## Determination of the share of K replaced by Cs at which K2ICl (P4/mmm) attains a prescribed density

For K2ICl (P4/mmm), the share of K replaced by Cs is sought at which the density amounts to 3.322 g/cm³, with a tolerance of 0.050 g/cm³. Calculations with PBEsol in the unnamed code serve to find it. The settings open to calculation are restricted to 0, 25, 50, 75 and 100 %.

The search is begun at 50 %, where 3.069 g/cm³ is obtained. The value obtained is too low. To establish which way to go, a further run is carried out at 75 %, which yields 3.356 g/cm³. The deviation from the target of 3.322 g/cm³ is within the tolerance, so the search stops here, after two runs in all. If the runs are interpolated, exactly 3.322 g/cm³ corresponds to about 72.0 %.